For SrO (rock salt), we searched for the pressure yielding a linear thermal expansion coefficient at 300 K of 13.01 ×10⁻⁶/K within 0.30 ×10⁻⁶/K, with each run calculated at the PBEsol level in VASP 6.6.1. Runs can be carried out only at 0, 3, 6, 9 and 12 GPa, with no intermediate settings.

Starting at 3 GPa, we obtain 10.58 ×10⁻⁶/K. As the value falls short of the target and one run alone gives no indication of direction, we tried 6 GPa next and obtained 8.98 ×10⁻⁶/K. From a straight line through the last two points, the target should lie at roughly −1.6 GPa. The run at 0 GPa, the nearest setting available, yields 12.81 ×10⁻⁶/K. The value is within the tolerance, which ends the search.